## Which biaxial strain in the (0001) plane gives GaInS2 (R3m) the wanted in-plane stress

Using GPAW with PBE+D3(BJ), we vary the biaxial strain in the (0001) plane for GaInS2 (R3m) until its in-plane stress comes to 1.518 GPa, within 0.200 GPa. The setting can take the values -2, -1, +1 and +2 %, and runs at intermediate settings are not possible.

At +2 %, the first result is 2.010 GPa. The current result is too high, and more stretching needs more tensile stress. The search accordingly continues with +1 % and obtains 1.051 GPa. The search ends without a match. Settings +1 % and +2 % are neighbours, and their results enclose 1.518 GPa, yet both fall outside the tolerance. Closest is +1 % at 1.051 GPa. Linear interpolation puts the target near +1.5 %.